## Which number of layers gives MoSe2 (P6_3/mmc) the ionisation energy we want?

In this exercise, we look for the number of layers at which MoSe2 (P6_3/mmc) has an ionisation energy of 5.15 eV, to within 0.02 eV. The calculations use HSE06@PBE in GPAW 26.7.0. The atomic positions and cell shapes were relaxed with rev-vdW-DF2 first. The available runs cover 1, 2, 3 and 4 layers, and no other settings.

Starting at 1 layer, we obtain 5.46 eV. Our first run sat at the end of the range of settings, and its value came out too high. Only settings on one side remain, so we try 2 layers next, which gives 5.30 eV. The last step went the right way but not far enough, so we go on to 3 layers. It gives 5.19 eV. The direction was right, the step too small. At 4 layers, further along, the result is 5.15 eV. That meets the target of 5.15 eV within the tolerance, and the search ends.